The question addressed here is which of 15 point defects in crystals that contain oxygen has a defect formation energy of 2.168 eV, within 0.500 eV. The defect formation energy is calculated with MACE-MPA-0+D3(BJ) in MACE for one candidate at a time.

The table below gives the outward shift of the neighbours of the candidates, taken from earlier calculations.

| candidate | crystal structure | defect | mean outward shift of neighbours (Å) |
|---|---|---|---|
| ScNbGe2O8 | I-4 | Nb-on-Ge antisite (site 2 of 2), cell of 24 atoms | 0.11 |
| Mg2Al3GaO8 | Cm | Mg vacancy (site 2 of 2), cell of 27 atoms | 0.10 |
| Y2TaNbO8 | C2 | Y vacancy (site 1 of 2), cell of 23 atoms | 0.22 |
| Zn2GeSnO6 | R3 | Ge vacancy, cell of 39 atoms | 0.15 |
| CaTiSiO5 | C2/c | Ca vacancy, cell of 31 atoms | 0.10 |
| Hf3TiO8 | I-42m | Hf vacancy (8-fold site), cell of 23 atoms | 0.20 |
| MgZnCdO3 | P3m1 | Zn vacancy, cell of 23 atoms | 0.12 |
| ScAlO3 | R3c | Al vacancy, cell of 39 atoms | 0.13 |
| MgO | rock salt | O vacancy, cell of 31 atoms | 0.00 |
| Sr2PdO3 | Immm | O vacancy (next to 2 Pd), cell of 29 atoms | -0.21 |
| AlGa3O6 | Cm | O vacancy (site 5 of 6), cell of 29 atoms | -0.08 |
| TaSbO5 | Amm2 | O vacancy (next to 2 Sb), cell of 27 atoms | 0.08 |
| NaLiTaNbO6 | R3 | Li-on-Na antisite, cell of 40 atoms | -0.09 |
| InCu7O4 | C2/m | O vacancy (3-fold site), cell of 23 atoms | -0.23 |
| CaZn5O6 | P3m1 | O vacancy (site 2 of 6), cell of 35 atoms | -0.22 |

Among point defects in crystals that contain oxygen, a larger outward shift of the neighbours has mostly gone together with a higher defect formation energy in earlier results, which provides a guide for the search.

1. Starting with the Ge vacancy in Zn2GeSnO6, the calculation gives a defect formation energy of 9.768 eV.
2. Since this is too high, a crystal with a smaller outward shift of the neighbours is taken next: the O vacancy in AlGa3O6, with an outward shift of the neighbours of -0.08 Å, which gives 4.871 eV.
3. A linear estimate based on the last two results suggests an outward shift of the neighbours of about -0.21 Å. Of the remaining crystals, the O vacancy in Sr2PdO3 (-0.21 Å) lies nearest to this, and its result is 2.887 eV.
4. Because the value exceeds the target, the O vacancy in InCu7O4 is tried next, since its outward shift of the neighbours of -0.23 Å is smaller. It returns 2.112 eV.

With this result, the crystal in question is identified as the one that was sought, after four runs in total.